The volume per atom of Li2NbSe2 (P-4m2) depends on the biaxial strain in the (001) plane. Which biaxial strain in the (001) plane gives 20.6 Å³, within 0.1 Å³? PBEsol calculations in GPAW are used to find out. Runs are available only at 0, +0.8, +1.6 and +2.4 %.

At 0 %, the first run gives 20.1 Å³. So far the value is too low. The search moves to +0.8 % because stretching a crystal usually gives it more volume. Result: 20.3 Å³. That step was too small. The next run goes further, to +2.4 %. It gives 20.6 Å³. This is within the tolerance. The search ends.